Finding the pressure that gives K2Se (antifluorite) a target density

The goal is a density of 2.478 g/cm³, within 0.020 g/cm³, for K2Se (antifluorite), and the setting we vary is the pressure. All runs use PBEsol in CP2K. Runs are only possible at the following settings: 0, 1, 2 and 4 GPa.

Starting from 0 GPa, the result is 2.342 g/cm³.

Our current value is too low. Physics points the way here: pressure raises the density. Following that, we moved to 2 GPa and obtained 2.576 g/cm³.

A linear estimate based on the last two runs suggests about 1.2 GPa, so the next run is at 1 GPa, which comes out at 2.468 g/cm³.

This meets the tolerance, and the search is finished.